Which of these 9 crystals of space group C222_1 has a formation energy of -0.432 eV/atom, within 0.090 eV/atom? The formation energy is calculated for one candidate at a time with r2SCAN in VASP 6.6.1.

The candidates and their known mean atomic mass are as follows.

| candidate | mean atomic mass (u) |
|---|---|
| Al3SbAsP | 51.4 |
| AlPO4 | 20.3 |
| Si2C | 22.7 |
| Na2ZnSiO4 | 25.4 |
| Na2HgSiO4 | 42.3 |
| AlIn2Sb3 | 103.7 |
| SnO2 | 50.2 |
| Ti2SiGe3 | 57.0 |
| Na2CdSiO4 | 31.3 |

Among crystals of space group C222_1, a higher mean atomic mass has mostly gone with a higher formation energy in earlier results. That guides the choice here.

First up is Na2HgSiO4, with a formation energy of -1.989 eV/atom. That is too low, so next is a crystal with a higher mean atomic mass. This is Ti2SiGe3, at 57.0 u, and it gives -0.418 eV/atom. This is the one. No further candidates are needed.